## The biaxial strain in the (001) plane at which LiInO2 (I4_1/amd) reaches the wanted maximum zone-centre phonon frequency without LO shift

For LiInO2 (I4_1/amd), we want a maximum zone-centre phonon frequency without LO shift of 614 cm⁻¹ (within 7 cm⁻¹) and ask which biaxial strain in the (001) plane gives it. Calculations with PET-MAD-S 1.6 in UPET 0.3.1 were used to find out. Our choice was restricted to the settings we could actually run, which were -3.6, -2.4, -1.2 and 0 %.

The first run, at 0 %, gives 567 cm⁻¹. The value from the first run, at the extreme setting, was too low. With only one direction left to go, we moved on to -1.2 %. This run gave 601 cm⁻¹. The last step went the right way but not far enough, so we went on to -3.6 %. It gives 668 cm⁻¹. The target falls between what we got at -3.6 % and at -1.2 %. We therefore ran -2.4 %, between the two, and got 635 cm⁻¹. The target of 614 cm⁻¹ lies between the results for -2.4 % and -1.2 %, which are neighbouring settings, but neither result is within the tolerance. The closest one is -1.2 % with 601 cm⁻¹. A straight line between the two results would reach the target at about -1.7 %.